The question addressed here is what biaxial strain in the (001) plane gives ZrSiGe2O8 (Cmmm) a volume per atom of 9.74 Å³, to within 0.02 Å³. Each step is a calculation with PBEsol, carried out in VASP 6.6.1. The available settings are limited to -1.6, -0.8, 0, +0.8 and +1.6 %.

A first calculation at +0.8 % returns 9.95 Å³. It is known that stretching a crystal usually gives it more volume. As the value at this point was too high, 0 % was chosen next and returned 9.84 Å³.

A straight line through the last two runs reaches the target at about −0.73 %. The nearest available setting is −0.8 %, which gives 9.73 Å³. This meets the target within the tolerance, and the search finished after three runs.